Matching an effective electron mass specification within crystals that contain magnesium

Question: which of 14 crystals that contain magnesium has an effective electron mass of 0.426 mₑ, within 0.010 mₑ? The effective electron mass is calculated for one candidate at a time with LDA in CP2K. Relaxation of the crystal structures had been carried out with r2SCAN beforehand.

Known values of the band gap, from earlier calculations, are as follows.

```
candidate       structure  band gap (eV)
MgSO4                Cmcm          5.568
Mg2As2O7             C2/m          3.278
Mg5ZnTeSe3S2           Pm          1.270
Mg2P2O7              C2/m          5.375
Mg5Se2S3               Cm          2.489
Mg3CdTeS3            P3m1          0.701
CaMg2ZnCd2O6           Cm          1.146
Mg3ScAl3In2O12         Cm          2.945
CaMgCdO3             C2/m          1.576
Mg5CdO6                Cm          1.941
Mg4ScAlO7        P6_3/mmc          3.347
Mg6TeS5                C2          2.288
MgZn4O5             I-4m2          0.961
MgCr2O4          I4_1/amd          1.206
```

For crystals that contain magnesium, earlier results link a larger band gap to a larger effective electron mass in most cases. The choice of candidates follows that trend.

First up is Mg3CdTeS3, at 0.181 mₑ. Too low. Moving to a larger band gap, the next candidate is Mg3ScAl3In2O12 (2.945 eV), which gives 0.353 mₑ. On a linear estimate, the target corresponds to a band gap of about 3.897 eV. Running Mg4ScAlO7, the closest remaining candidate at 3.347 eV, gives 0.422 mₑ. This is the crystal the search was looking for, so it ends here.